Searching crystals of four elements for a chosen mean nearest-neighbour distance

Among 16 crystals of four elements, which one has a mean nearest-neighbour distance of 2.33 Å (within 0.03 Å)? We compute candidates singly with PBE in VASP 6.6.1.

The candidates and their known mean atomic masses:

| candidate | structure | mean atomic mass (u) |
|---|---|---|
| Nb2VSbO10 | Pm | 37.0 |
| HfNbGe2O8 | I-4m2 | 45.4 |
| AlGaCu2Se4 | I-4 | 67.5 |
| BaHfAl2O6 | P4/mmm | 46.6 |
| MoTeSO9 | Amm2 | 33.3 |
| TiTaSiC | P4/mmm | 67.2 |
| HfTiVN3 | C2/c | 53.2 |
| Co2Ni2PdPt3 | Pmm2 | 115.9 |
| Rb2Mg2BiSb | P4mm | 91.7 |
| Ga4SbAsP2 | Pm | 67.2 |
| MnCoPtRu | P4mm | 102.5 |
| HfSiSn2O8 | Immm | 47.7 |
| SrZnSn2O6 | P4/mmm | 48.6 |
| MnFe2Ni3Pd2 | Pmm2 | 69.4 |
| Ga2Ag2TeSe3 | Fmm2 | 90.0 |
| VW2Si3Ge3 | Cm | 80.1 |

Earlier results for crystals of four elements show that those with a higher mean atomic mass mostly have a larger mean nearest-neighbour distance. We use this to guide the choice. The first candidate is VW2Si3Ge3, and its mean nearest-neighbour distance comes out as 2.61 Å. That is too high, so we take a crystal with a lower mean atomic mass: TiTaSiC, with 67.2 u. It gives 2.34 Å. The result satisfies the target 2.33 Å, so the search ends here. It takes two runs.